We want to know at which strain along [100] under uniaxial stress the band gap of SiO2 (rutile) comes to 7.34 eV, give or take 0.01 eV. The calculations were done with B1WC in VASP. I should mention that the geometries were relaxed with r2SCAN before these calculations were done. I should say that runs are possible at -3, -2, -1 and 0 % and at nothing in between.

I started at 0 %, which gave 7.32 eV. Next comes -2 %, with a result of 7.45 eV. The reason for this choice is that the first run, at an end of the available settings, gave a value that was too low, which leaves only one side open.

The target is between what -2 % and 0 % gave, so I chose -1 % in between. That gave 7.38 eV. The search ends without a setting that meets the tolerance. The target of 7.34 eV falls between the results for -1 % and 0 %, which are neighbours among the available settings, yet neither is close enough. The nearer one is 0 %, with 7.32 eV, and a straight line between the two results reaches the target at about -0.3 %.